# Density as a selection criterion for crystals of three elements

Which of 12 crystals of three elements has a density of 5.75 g/cm³, within 0.10 g/cm³? The density is calculated with PBE in the unnamed code, one candidate at a time. The mean atomic mass of each candidate is known beforehand. The values are:

| candidate | mean atomic mass (u) |
|---|---|
| Si3PbO8 (Cmmm) | 35.0 |
| MgCd2O3 (P3m1) | 49.5 |
| CoCuSi4 (R-3m) | 39.1 |
| AlCu2Ag (Cmmm) | 65.5 |
| LiTe2O6 (Fd-3m) | 39.8 |
| HfVN2 (Ama2) | 64.4 |
| AlGa5N6 (Cm) | 38.3 |
| LuTiSi (P4/nmm) | 83.6 |
| SrCd3O4 (Pm-3m) | 61.1 |
| ScInO3 (R3c) | 41.6 |
| CoMoSi2 (P4/mmm) | 52.8 |
| SrPb2F6 (I4/mmm) | 68.4 |

Earlier results for crystals of three elements show that those with a higher mean atomic mass mostly have a higher density. This guides the choice of candidates.

1. We start with AlCu2Ag, which gives 7.66 g/cm³.
2. The value is too high. Moving to a lower mean atomic mass, we calculate MgCd2O3, whose mean atomic mass is 49.5 u, and obtain 5.39 g/cm³.
3. A straight line through the last two results puts the target at a mean atomic mass of about 52.0 u. Of the remaining candidates, CoMoSi2 comes nearest (52.8 u) and gives 6.98 g/cm³.

In all, three runs were made, with 5.75 g/cm³ as the aim. The results and the guiding rule narrow the mean atomic mass of the wanted crystal to the range from 49.5 u to 52.8 u. No candidate still untried lies in this range, so the search closes without a match. The best result was MgCd2O3's, at 5.39 g/cm³.